We look for the biaxial strain in the (100) plane that gives WSeS (Cm) a density of 9.404 g/cm³, to within 0.020 g/cm³. Each run is a GFN1-xTB calculation in tblite. We may pick from -1.6, -0.8, 0, +0.8 and +1.6 %. No other setting can be run.

At 0 %, the first run gives 9.135 g/cm³. We know that stretching a crystal usually lowers its density. The current value is too low. This points to -0.8 % as the next setting. The result is 9.261 g/cm³. A straight line through the last two runs reaches the target near -1.71 %. The closest available setting is -1.6 %. It gives 9.390 g/cm³. Close enough. The target of 9.404 g/cm³ is reached, and the search ends after three runs.

For reference, every run is listed below in sequence.

```
strain (%)	density (g/cm³)
0	9.135
-0.8	9.261
-1.6	9.390
```